Target: a volume per atom of 29.77 Å³ for AlSb (wurtzite), to within 0.01 Å³. Variable: share of Al replaced by Ga. Calculations: MACE-MPA-0, MACE. Calculations are available only at 0, 25, 50, 75 and 100 %.

An initial calculation at 25 % gives 29.89 Å³. Above target, direction unknown. A second run at 0 % gives 29.94 Å³.

A straight line through the last two results puts the target near 85 %. At 75 %, the nearest setting available, the value is 29.77 Å³. This is within the tolerance of the target, and the search ends.

Below, each run described above appears in the order it was made.

```
share replaced (%)  volume per atom (Å³)
25                                 29.89
0                                  29.94
75                                 29.77
```